### Tuning the mean nearest-neighbour distance of Cu3Pt (C2/m) through the biaxial strain in the (100) plane

The aim is to find the biaxial strain in the (100) plane at which the mean nearest-neighbour distance of Cu3Pt (C2/m) reaches 2.5460 Å, within 0.0020 Å. Calculations with r2SCAN in VASP are used to answer this. Runs can be performed at -2.25, -1.5, -0.75 and 0 %, and at no settings in between.

The first run, at 0 %, gives 2.5574 Å. At this point the result is too high. It is known that stretching a crystal usually moves its atoms apart. This points the search toward -1.5 %, where the value is 2.5340 Å. A straight line through the last two runs reaches the target at about -0.73 %. The nearest available setting is -0.75 %, which gives 2.5460 Å. This is within the tolerance of the target, so the search ends here.

All runs are collected in the following table in the order in which they were carried out.

```
strain (%)  mean nearest-neighbour distance (Å)
0                                        2.5574
-1.5                                     2.5340
-0.75                                    2.5460
```